The search covers 11 single layers that contain selenium, with the aim of finding a minimum direct gap of 0.945 eV (tolerance 0.040 eV). Candidates were calculated one after another with rev-vdW-DF2 in VASP 6.6.1.

Earlier calculations give the following values of the mean nearest-neighbour distance for the candidates.

| candidate | mean nearest-neighbour distance (Å) |
|---|---|
| ScSb3Te2Se4 | 2.8160 |
| HgPbSe2 | 2.7271 |
| ZrPtSe2S2 | 2.4762 |
| WMoSeS3 | 2.4284 |
| Pt3Se4S2 | 2.4506 |
| Sb4Se3S3 | 2.5811 |
| ScGeSbSe4 | 2.6982 |
| Ge2Sb4Te7Se | 2.9352 |
| W2SnSe2S4 | 2.4696 |
| Sn3Se5S | 2.6779 |
| GaInSe2 | 2.5797 |

For single layers that contain selenium, earlier results indicate that the minimum direct gap tends to be smaller when the mean nearest-neighbour distance is larger. This was used to select the next candidate. For WMoSeS3, the first candidate, the calculated minimum direct gap is 1.745 eV. Since the value exceeds the target, HgPbSe2 was taken next because of its larger mean nearest-neighbour distance of 2.7271 Å. The result is 0.366 eV. Connecting the last two results by a straight line gives a mean nearest-neighbour distance of about 2.6017 Å for the target. The next candidate, Sb4Se3S3 (2.5811 Å), gives 1.125 eV. The result is too high. The next candidate, Sn3Se5S, has a larger mean nearest-neighbour distance (2.6779 Å) and gives 1.125 eV. To lower the result, a candidate with a larger mean nearest-neighbour distance was selected: ScGeSbSe4, with 2.6982 Å. It gives 0.919 eV. The target is met by ScGeSbSe4, which gives 0.919 eV. The search took five runs.